To find a minimum direct gap of 0.78 eV within 0.10 eV among 11 crystals that contain lead, the candidates are calculated one by one with HSE06@PBE in GPAW. Before these calculations, all structures were relaxed with PBE.

The table below lists each candidate together with its mean atomic mass, which is known beforehand.

```
candidate    structure  mean atomic mass (u)
Pb2Br2O           Cmmm                118.04
Cd3PbTe2Se2         Pm                119.70
HfAl2PbO6       P4/mmm                 53.56
ZnPb2Cl6        I4/mmm                 76.94
ZrHfPb2O6       P4/mmm                 78.01
Pb6SeS5          P-3m1                123.54
PbF2              Pnma                 81.73
NbInPb2O6         Amm2                 71.81
MgMoPb2O6         C2/m                 63.06
ZrSn2PbO6       P4/mmm                 63.18
Cs4SnPbSe6          Cm                110.95
```

Within crystals that contain lead, earlier results link a higher mean atomic mass to a smaller value of minimum direct gap in most cases. The candidates are chosen accordingly.

The calculation for ZnPb2Cl6, taken first, yields 4.01 eV. Too high a value calls for a higher mean atomic mass, so Pb6SeS5 (123.54 u) follows. It gives 0.83 eV. This is the crystal that was looked for, and the search ends.